Which of 10 crystals that contain hafnium has a bulk modulus of 38.76 GPa, within 0.40 GPa? We calculated the bulk modulus with PBE+D3(BJ) in the unnamed code, one candidate at a time. The following table gives the volume per atom of the candidates, taken from earlier calculations.

| candidate | structure | volume per atom (Å³) |
|---|---|---|
| HfSnTe4 | P-3m1 | 30.17 |
| HfSe2 | Pca2_1 | 22.35 |
| Hf3SnSe2S6 | C2/m | 22.79 |
| HfSnS4 | P-3m1 | 22.13 |
| HfS2 | CdI2 type | 21.65 |
| HfSnSe4 | P-3m1 | 25.06 |
| HfPt3S8 | C2/m | 19.33 |
| HfTiSe4 | P-3m1 | 22.38 |
| Zr3HfP4I4 | P3m1 | 26.28 |
| HfSeS | P-3m1 | 22.94 |

Earlier results for crystals that contain hafnium show that those with a larger volume per atom mostly have a lower bulk modulus. This trend was used to guide the choice among the candidates.

For HfPt3S8, the first candidate, the calculation yields 42.96 GPa. To lower the result, we selected a crystal with a larger volume per atom: HfS2, at 21.65 Å³. Its calculation yields 39.16 GPa. With the tolerance met, this crystal is identified as the one sought.